Finding a target minimum direct gap among crystals of three elements

The runs below search 13 crystals of three elements for one whose minimum direct gap is 1.715 eV, allowing 0.200 eV either way. Each run covers one candidate and uses r2SCAN in VASP. The following table collects the formation energy of the candidates, as found in earlier calculations.

```
candidate  structure  formation energy (eV/atom)
LiIO4         I4_1/a                       −0.77
Cd3Se2S           R3                       −0.76
Zr3TiO8        P-43m                       −3.68
BaAg2O2        P-3m1                       −1.09
CdPbO3           R-3                       −1.15
GaInO3           R-3                       −1.96
LuGaO3          Pnma                       −3.00
SiGeO4          Ima2                       −2.36
Mg3ZnO4         P3m1                       −2.59
SrSb2O6        P-31m                       −2.15
Cd4SeS3         P3m1                       −0.78
WGeO4           Pnna                       −1.95
InPO4         P3_121                       −2.20
```

Within crystals of three elements, previous results show an opposite trend between the two properties: as the formation energy increases, the minimum direct gap mostly decreases. The next candidate is chosen with this in mind.

For the first candidate, WGeO4, the calculation gives 1.435 eV. To bring the result up, the search picks a crystal with a lower formation energy: InPO4 (−2.20 eV/atom). It gives 3.894 eV. A linear estimate from the last two results places the target near a formation energy of −1.98 eV/atom. The closest remaining candidate is GaInO3, at −1.96 eV/atom. It gives 2.551 eV. This search did not find a matching crystal in three runs. Its results, read together with the search rule, place the wanted formation energy between −1.96 eV/atom and −1.95 eV/atom. No untried candidate has a formation energy within those bounds. The closest value obtained was 1.435 eV, for WGeO4.